We have 8 films that contain aluminium. We want one with a band gap of 1.08 eV, give or take 0.05 eV. Each candidate is calculated in turn with LDA in CP2K 2026.2.

Previous calculations already give one property for each candidate. That property is the mean nearest-neighbour distance. The table shows it.

```
candidate         crystal structure                     film  mean nearest-neighbour distance (Å)
Al2GaAs2P(010)                 Imm2                   17.8 Å                                 2.37
Al5SbAs2P2(010)                Imm2                    6.0 Å                                 2.40
Al2Ge2O7(001)                  C2/c                    9.1 Å                                 1.72
AlBBiAs(11-20)                  R3m                    3.9 Å                                 2.16
AlNi3CuSn(001)                    –  13 Å, Al at the surface                                 2.40
Al4Ga3In2N9(010)                  –  14 Å, In at the surface                                 1.91
Al4Cu(110)                   I4/mmm                    4.0 Å                                 2.61
AlCoO3(0001)                    R-3                    8.6 Å                                 1.80
```

For films that contain aluminium, mean nearest-neighbour distance and band gap tend to move in opposite directions. A larger mean nearest-neighbour distance mostly means a smaller band gap. This trend steers the search. First candidate: AlNi3CuSn(001), with a band gap of 0.00 eV. Too low. The next choice is AlBBiAs(11-20), whose mean nearest-neighbour distance is smaller, at 2.16 Å. Its result is 1.18 eV. Above the target, so we move to a larger mean nearest-neighbour distance. Al2GaAs2P(010) (2.37 Å) yields 0.95 eV. The search ends here without a match. From the results so far and the rule that guided the search, the wanted crystal should have a mean nearest-neighbour distance between 2.16 Å and 2.37 Å. None of the untried candidates has a mean nearest-neighbour distance in that range. The closest result was that of AlBBiAs(11-20), at 1.18 eV.